The aim is to find the biaxial strain in the (001) plane at which Sc3InN4 (C2/m) has a mean nearest-neighbour distance of 2.232 Å, within 0.001 Å. Each run is a PBE calculation in Quantum ESPRESSO 7.5. A run can be set up at -1.5, -1, -0.5 and 0 %, but not at any other setting.

The first run, at 0 %, gives 2.239 Å. The current result is too high, and stretching a crystal usually moves its atoms apart. The search therefore continues with −0.5 %, which gives 2.236 Å.

By a linear estimate from the last two runs, the target lies at about −1.17 %. The next run uses the nearest setting, −1 %, and gives 2.230 Å. No available setting meets the target. The neighbouring settings −1 % and −0.5 % give results on either side of 2.232 Å, but both miss the tolerance. Closest is −1 %, at 2.230 Å. Linear interpolation puts the target at about −0.83 %.